SevenNet-0 calculations in SevenNet 0.13.0, one candidate at a time, seek a Young's modulus of 250 GPa (within 6 GPa) among 8 crystals of space group P4mm that contain nitrogen.

The formation energy of each candidate is known from earlier calculations:

```
candidate   formation energy (eV/atom)
HfTi3CN3                       −1.6059
Nb2Cr2CN                       −0.5810
HfVW2N2                        −0.6990
Sc2Al3GaN6                     −1.2139
HfV3CN3                        −1.0421
HfTi2MoN4                      −1.3666
HfW2MoN2                       −0.5804
ZrHfTi2N4                      −1.7650
```

Among crystals of space group P4mm that contain nitrogen, those with a higher formation energy have mostly had a lower Young's modulus in earlier results, and the choice of candidates follows this.

Starting with HfW2MoN2 gives 223 GPa.

To bring the value up, HfVW2N2 with a lower formation energy (−0.6990 eV/atom) is calculated next: 251 GPa.

This crystal meets the target 250 GPa within the tolerance and ends the search after two runs.